The task is to find the biaxial strain in the (0001) plane at which Si3Ge (R3m) has a minimum direct gap of 0.93 eV, give or take 0.04 eV. We use r2SCAN in the unnamed code and try one setting after another. Only -2, -1, 0, +1 and +2 % are available as settings for the runs, and any answer must be chosen from among them.

Our first calculation, at -2 %, yields 1.71 eV.

Since the first run sat at the edge of the available settings and its value was too high, all remaining candidates lie on one side. Of these, 0 % comes next, and it gives 1.45 eV.

The last step went in the right direction but not far enough, so we continue further to +1 %. This gives 1.21 eV.

A linear estimate from the last two runs points to roughly +2.2 %. The nearest setting we can use is +2 %, which gives 0.95 eV.

The result lies within the tolerance, which means the search is finished. Reaching 0.93 eV took four runs.